### A search of scandium vacancies for a given defect formation energy

Which of 11 scandium vacancies has a defect formation energy of 7.4 eV, within 0.4 eV? To find out, the defect formation energy was calculated for one candidate after another with SevenNet-0 in SevenNet 0.13.0. For each of the candidates, the outward shift of the neighbours is known from previous calculations. These values are given below.

```
candidate      crystal structure                                      defect  mean outward shift of neighbours (Å)
ScInO3                       R3m                Sc vacancy, cell of 34 atoms                                   0.1
Sc5InN6                    P-3m1  Sc vacancy (site 1 of 3), cell of 35 atoms                                   0.2
ScAgSn                     P-62m                Sc vacancy, cell of 26 atoms                                   0.0
Sc8Al2GaInN12                P-1  Sc vacancy (site 1 of 4), cell of 23 atoms                                   0.1
Sc3C2F                     P-3m1  Sc vacancy (6-fold site), cell of 23 atoms                                   0.1
MgScGaO4                     R3m                Sc vacancy, cell of 27 atoms                                   0.3
ScAlIn2O6                  P-6m2                Sc vacancy, cell of 39 atoms                                   0.1
ScAlN2                      P3m1                Sc vacancy, cell of 35 atoms                                   0.2
Y2ScAlN4                     R3m                Sc vacancy, cell of 31 atoms                                   0.2
Sc4GaInN6                   C2/m  Sc vacancy (site 1 of 2), cell of 23 atoms                                   0.1
ScIn3                 Cu3Au type                Sc vacancy, cell of 31 atoms                                   0.0
```

In earlier results for scandium vacancies, the outward shift of the neighbours and the defect formation energy mostly rise together, with a larger outward shift of the neighbours going with a higher defect formation energy, and this guided the choice.

1. The search started with the Sc vacancy in ScIn3, giving a defect formation energy of 0.2 eV.
2. As this is too low, a crystal with a larger outward shift of the neighbours was needed, and the Sc vacancy in Sc5InN6, at 0.2 Å, gives 7.1 eV.

Since this is within the tolerance, the search ended here with the crystal that was being looked for, having needed two runs.